To settle which strain along [100] under uniaxial stress yields a mean nearest-neighbour distance of 2.3734 Å for GaAlP2 (P-4m2), within 0.0006 Å, a series of PET-OMat-S calculations was run in UPET. Because runs can only be performed at -1.5, 0, +1.5 and +3 %, the question comes down to choosing among these settings.

Starting at 0 %, the calculation returns 2.3827 Å.

So far the result is too high. Physics offers a guide here: stretching a crystal usually moves its atoms apart. Following that hint, the next run uses -1.5 % and yields 2.3731 Å.

This is within the tolerance of the target value, so no further runs are needed.